The question is which of 12 crystals with the rock-salt structure reaches a maximum zone-centre phonon frequency without LO shift of 192 cm⁻¹, within 10 cm⁻¹. Candidates are calculated one after another using PBEsol in Quantum ESPRESSO 7.5. Each candidate and its bulk modulus, computed earlier:

```
candidate,bulk modulus (GPa)
CaTe,41
LaSe,78
MgO,158
AgI,47
ScS,111
ScP,105
LaP,78
MgTe,50
MgSe,65
MgS,78
ZrC,237
InSe,60
```

The choice follows earlier results for crystals with the rock-salt structure: those with a higher bulk modulus mostly have a higher maximum zone-centre phonon frequency without LO shift as well. A first calculation for InSe gives 99 cm⁻¹. To raise the result, the next crystal has a higher bulk modulus: ScP, at 105 GPa. Its calculation gives 321 cm⁻¹. The value lies above the target. A lower bulk modulus is called for, and MgSe, at 65 GPa, gives 190 cm⁻¹. Found after three runs: this crystal is within the tolerance of the target value.